The task is to find a crystal with a work function of 4.9 eV, within 0.1 eV. There are 15 films that contain silicon to choose from. We calculate them one by one with PBEsol in GPAW. For each candidate, earlier calculations provide the mean nearest-neighbour distance. The following table collects them.

```
candidate          crystal structure                     film  mean nearest-neighbour distance (Å)
HfTiSi4(010)                    Amm2                    5.4 Å                                2.512
NiSi2(111)                  fluorite                    9.3 Å                                2.310
Ba3Sc2Si10(11-20)                  –  10 Å, Sc at the surface                                2.682
HfTa2Si4Ge2(001)                C222                   13.4 Å                                2.610
TiSi2(010)                      Fddd                   12.3 Å                                2.509
Ba3Al2Si2(010)                  Immm                    7.5 Å                                2.896
Si3Ge4C(11-20)                  P3m1                    7.5 Å                                2.215
Ta3SiAs2P3(100)                    –  12 Å, Si at the surface                                2.517
WSi2(101)                          –   9 Å, Si at the surface                                2.550
Mn2CdSi(110)                  P4/mmm                    7.7 Å                                2.490
CoIrSi2(100)                    P2_1                    9.1 Å                                2.312
BaSi2(11-20)                   P-3m1                   10.1 Å                                2.716
CaAlSi(11-20)                  P-6m2                   10.5 Å                                2.678
Mn2Co2SiGe(11-20)              P-6m2                    6.0 Å                                2.372
ScNbSiGe(010)                 Pmc2_1                    5.2 Å                                2.533
```

The mean nearest-neighbour distance helps us here. In earlier results for films that contain silicon, crystals with a larger mean nearest-neighbour distance mostly had a smaller work function.

The search begins with HfTiSi4(010), which gives 4.6 eV. This is too low. So we pick a crystal with a smaller mean nearest-neighbour distance: Mn2Co2SiGe(11-20), with 2.372 Å. It gives 4.8 eV. This is the crystal we want. It took two runs to find it.